We search for the thickness of a film with (10-10) faces that sets the density of states near the Fermi level of NiRu (R-3m) to 2.022 states/eV per atom within 0.020 states/eV per atom. Each run uses PW91 in SIESTA. We used structures relaxed previously with PBE. Calculations are available only at 3.8, 4.5, 5.3 and 6.1 Å.

We begin with 5.3 Å, which gives 1.995 states/eV per atom.

The first value is too low. To learn which way to move, we run at 3.8 Å. This gives 2.147 states/eV per atom.

The target lies between the results at 3.8 Å and 5.3 Å, so the next run is at 4.5 Å, between the two. It gives 2.035 states/eV per atom.

The target, 2.022 states/eV per atom, is thus met within the tolerance. In total the search took three runs.